## Search for the biaxial strain in the (100) plane that sets the band gap of InS (Pnnm)

The aim is to find the biaxial strain in the (100) plane at which InS (Pnnm) has a band gap of 1.072 eV, within 0.020 eV. The band gap is calculated with PBE in VASP 6.6.1. Calculations are available only at 0, +1.2, +2.4 and +3.6 %.

A first calculation at +1.2 % gives 1.352 eV. Being above the target, this result alone does not show which way to move. A run at +2.4 % gives 1.212 eV. Drawing a straight line through the last two results gives about +3.6 % for the target. We use +3.6 %, the nearest available setting, and obtain 1.075 eV. The result lies within the tolerance, so the search stops here.

Each run described above appears in the table below, in the order in which it was made.

| strain (%) | band gap (eV) |
|---|---|
| 1.2 | 1.352 |
| 2.4 | 1.212 |
| 3.6 | 1.075 |